Our question concerns Fe5Ni3Pt2 (P4/mmm): what biaxial strain in the (001) plane brings its mean nearest-neighbour distance to 2.535 Å, give or take 0.001 Å? To find out, we run PET-OMat-S calculations in UPET 0.3.1. The set of possible settings is fixed: runs can be made at -1, -0.5, 0, +0.5 and +1 %, but not at any other value.

The first calculation, at 0 %, yields 2.544 Å.

Since the value is too high and stretching a crystal usually moves its atoms apart, there is no need to test settings on the other side. The next run, at -0.5 %, produces 2.540 Å.

Fitting a straight line through the last two runs, we expect the target at about -1.12 %, so the next run is at -1 %, the nearest possible setting. It gives 2.535 Å.

This result is within the tolerance, which completes the search.